The biaxial strain in the (11-20) plane needed for a target density in WMoN2 (R3)

For WMoN2 (R3) we search for the biaxial strain in the (11-20) plane that gives a density of 13.143 g/cm³ within 0.030 g/cm³. Each run is a PBEsol calculation in the unnamed plane-wave code. Only -1.2, 0, +1.2 and +2.4 % are available as settings for a run.

At +2.4 % the result is 12.581 g/cm³. Our last value was too low, and since stretching a crystal usually lowers its density, we know where to look next. The run at +1.2 % gives 12.776 g/cm³. Fitting a straight line to the last two runs gives an estimate of about −1.1 %. We take −1.2 %, as close as we can get, and obtain 13.150 g/cm³. This is within the tolerance, and the search is complete after three runs.